Which of 9 films with (11-20) faces that contain phosphorus has an ionisation energy of 5.7 eV, within 0.1 eV? The ionisation energy is calculated for one candidate at a time with WC in SIESTA 5.4.2. Before these calculations, each structure had been relaxed with PBEsol.

Earlier calculations provide these values of the band gap:

<table>
<tr><th>candidate</th><th>crystal structure</th><th>film</th><th>band gap (eV)</th></tr>
<tr><td>Li3AgPCl(11-20)</td><td>R3m</td><td>3.5 Å</td><td>1.3</td></tr>
<tr><td>InBSbP(11-20)</td><td>P3m1</td><td>5.8 Å</td><td>0.2</td></tr>
<tr><td>Al2SbP(11-20)</td><td>P3m1</td><td>8.2 Å</td><td>1.2</td></tr>
<tr><td>AlGaPN(11-20)</td><td>P3m1</td><td>7.0 Å</td><td>1.1</td></tr>
<tr><td>CdSnP2(11-20)</td><td>P3m1</td><td>8.3 Å</td><td>0.7</td></tr>
<tr><td>AlGa4AsP4(11-20)</td><td>R3m</td><td>3.9 Å</td><td>1.8</td></tr>
<tr><td>Al4GaAs2P3(11-20)</td><td>R3m</td><td>3.9 Å</td><td>2.0</td></tr>
<tr><td>AlGa2P2N(11-20)</td><td>P3m1</td><td>7.3 Å</td><td>1.4</td></tr>
<tr><td>Ga5As4P(11-20)</td><td>R3m</td><td>4.0 Å</td><td>1.7</td></tr>
</table>

Earlier results for films with (11-20) faces that contain phosphorus show that a larger band gap mostly goes with a higher ionisation energy. This guides the choice of candidates.

1. The search starts with AlGa4AsP4(11-20). The result is 5.5 eV.
2. The result is below the target. The next candidate should have a larger band gap. Al4GaAs2P3(11-20), at 2.0 eV, gives 5.7 eV.

That is close enough to 5.7 eV. This crystal is the one looked for.